This section searches for the uniaxial strain along x that brings the pressure of Os (hcp) to 8.8 GPa, within 0.7 GPa. All runs use PBE in the unnamed code. For this question, the available settings are -2, +0.5, +1 and +1.5 %, and we cannot compute any values in between.

We begin with a run at +1 %, which gives -3.7 GPa. The current value is too low, and stretching a crystal lowers the pressure in it. The next setting is therefore -2 %. It returns 8.4 GPa. Since the value is within the tolerance, the search ends.